The question: which of 11 crystals that contain oxygen has a band gap of 3.3 eV, within 0.2 eV? We calculate the band gap with LDA in GPAW, one candidate at a time. For the structures, we relied on a prior relaxation with PBE. The mean atomic mass is already known for every candidate, as listed below.

| candidate | structure | mean atomic mass (u) |
|---|---|---|
| Si3GeO8 | P2/m | 23.7 |
| Sc3InO6 | R3 | 34.6 |
| SiGeSn2O8 | Cmmm | 38.8 |
| TiSiN2O | Cm | 24.0 |
| LiH2ClO | Cmcm | 12.1 |
| Na3Ta2NbO9 | P-3m1 | 44.5 |
| Al2O3 | R-3 | 20.4 |
| HfSiO4 | C2 | 45.1 |
| NbGaO4 | Cmmm | 37.8 |
| WMoO6 | Cmm2 | 47.0 |
| WMoO6 | P4mm | 47.0 |

We can use a trend from earlier results. For crystals that contain oxygen, the band gap is mostly smaller where the mean atomic mass is higher. Our first calculation, for NbGaO4, gives 1.5 eV. The value is too low. Going to a lower mean atomic mass, the next candidate is TiSiN2O at 24.0 u, giving 2.0 eV. That is too low, so next we take a crystal with a lower mean atomic mass: LiH2ClO, whose mean atomic mass is 12.1 u. It gives 5.0 eV. A straight line through the last two results puts the target at a mean atomic mass of about 18.8 u. Of those left, Al2O3 comes nearest (20.4 u), and it gives 5.5 eV. For Al2O3, the value went the wrong way despite the rule of thumb. Clearly the mean atomic mass does not decide everything, and the search continues. Since the result is above the target, we pick Si3GeO8, with a higher mean atomic mass of 23.7 u. Result: 3.2 eV. That matches 3.3 eV within the tolerance, so this crystal is our answer.